# Adjusting the density of Nb3AsP2 (Imm2) by varying the strain along [100] under uniaxial stress

In this example we ask at which strain along [100] under uniaxial stress the density of Nb3AsP2 (Imm2) reaches 6.942 g/cm³, within 0.005 g/cm³. We answer the question with calculations using PBE in VASP. It should be kept in mind that runs are possible at -2, -1, 0, +1 and +2 % and at no other settings.

At 0 %, the calculated value is 6.953 g/cm³.

Our result is too high, and we use what is known to decide the next step. As stretching a crystal usually lowers its density, the appropriate setting is +2 %. With it we obtain 6.904 g/cm³.

The runs at 0 % and +2 % lie on either side of the target. We therefore choose +1 %, which lies between them, and obtain 6.928 g/cm³.

The search ends without a setting that meets the tolerance. The target of 6.942 g/cm³ lies between the results for 0 % and +1 %, which are neighbouring settings, but neither result is close enough. The closer of the two is 0 %, with 6.953 g/cm³. A straight line between the two results reaches the target at about +0.4 %.